Calculations with PET-OMAD-S+D3(BJ) in UPET 0.3.1 determine the biaxial strain in the (0001) plane that brings the in-plane stress of InP (wurtzite) to 1.3 GPa within 0.3 GPa. Calculations can be run at -2, -1, +1 and +2 % and at no other settings.

The first run, at -2 %, gives -2.9 GPa.

As more stretching needs more tensile stress, a value that is too low points to +1 %. That run gives 1.3 GPa.

The search is complete after two runs, as this result lies within tolerance.